We sought the biaxial strain in the (0001) plane at which the in-plane stress of Zr3NbC4 (R-3m) reaches −12.023 GPa, within 1.000 GPa. The in-plane stress was calculated with PBEsol in VASP 6.6.1. Only -2, -1, +1 and +2 % are available as settings for the runs.

The first run, at +2 %, gives 9.946 GPa. It is known that more stretching needs more tensile stress. The result so far was too high, so the next setting was −1 %. This gave −5.518 GPa. The linear estimate is −2.3 %. The nearest setting we can use is −2 %. It gives −11.381 GPa. This meets the target within the tolerance. The search required three runs.